This part of the report searches 13 crystals that contain caesium for one with a minimum direct gap of 0.89 eV, within 0.20 eV, and the minimum direct gap of each candidate is calculated in turn with PBEsol in VASP.

From earlier calculations, the formation energy is available for every candidate, as shown in the following table.

```
candidate	structure	formation energy (eV/atom)
CsKPb2Br6	P4/mmm	-1.34
Cs4TiSe4	P-43m	-1.21
CsRbGe2Cl6	Pm	-1.36
Cs2Sn2Br3Cl3	P-4m2	-1.42
Cs2HgBr4	P2_1	-1.39
CsIF2	R-3m	-1.96
CsAg2Br3	Cmcm	-0.92
Cs2PbO3	Cmcm	-1.29
CsRbPbCl6	F-43m	-1.38
CsZnAs3O6	R3	-1.36
Cs3RbLi2In2F12	R3m	-2.77
Cs2GeF6	Fm-3m	-2.82
Cs4PdPt	R-3m	0.09
```

Since earlier results for crystals that contain caesium show that a higher formation energy generally comes with a smaller minimum direct gap, this was used as a guide in the search.

I started with Cs2PbO3, and its minimum direct gap comes out as 1.58 eV.

This is too high, so the next candidate should have a higher formation energy: CsAg2Br3, with a formation energy of -0.92 eV/atom, which gives 2.09 eV.

Against the rule of thumb, CsAg2Br3 moved the result further from the target, which shows that the formation energy alone does not decide the outcome, and the search goes on. Because the last result is too high, Cs4PdPt was taken next, as its formation energy of 0.09 eV/atom is higher, and the calculation gives 0.98 eV.

This meets the target of 0.89 eV within the tolerance, so the search ends with this crystal after three runs.